For Bi2TeSe2 (single layer) I look for the biaxial strain in its plane that brings the electron affinity to 4.398 eV within 0.030 eV. The runs are HSE06@PBE calculations done in GPAW 26.7.0. The structures used here had been relaxed beforehand with PBE, not with the method of the calculations themselves. I can only run calculations at the following settings: -2, -1, 0, +1 and +2 %.

At 0 % the result is 4.663 eV.

Too high. To find the direction I need a second point, and at -1 % I obtain 4.534 eV.

Drawing a straight line through the two latest results, I expect the target at roughly -2.1 %. The nearest setting I can use is -2 %. It gives 4.400 eV.

The result falls inside the tolerance, and I stop the search at this point.